Calculations with MACE-MPA-0 in MACE 0.3.16 seek the biaxial strain in the (010) plane at which the density of TaNb4N5 (Amm2) equals 9.19 g/cm³, within 0.01 g/cm³. Calculations are available only at 0, +0.8, +1.6 and +2.4 %.

The first run is made at 0 %. The result is 9.48 g/cm³. So far the value was too high. The search moved to +1.6 % because stretching a crystal usually lowers its density. This run gave 9.29 g/cm³. By a linear estimate, the target lies at about +2.44 %. The run is made at +2.4 %, the nearest possible setting. It yields 9.19 g/cm³. The result lies within the tolerance. No further runs were needed.

A full list of the runs follows. The table keeps the order in which they were made.

```
strain (%)  density (g/cm³)
0                      9.48
1.6                    9.29
2.4                    9.19
```